Control of band gap in SnS2 (CdI2 type) by biaxial strain in the (0001) plane

We seek the biaxial strain in the (0001) plane for which the calculated band gap of SnS2 (CdI2 type) equals 0.98 eV within 0.01 eV. All runs use LDA in VASP 6.6.1. Only the settings -1, -0.5, 0, +0.5 and +1 % can be computed.

We begin at 0 %, which yields 1.04 eV. The target is lower than this. A second run, at -0.5 %, is needed to see in which direction to proceed, and it gives 1.10 eV. A straight line through the last two runs reaches the target at about +0.50 %. The nearest available setting is +0.5 %, which gives 0.98 eV. The target is reached within the tolerance after three runs, and the search ends here.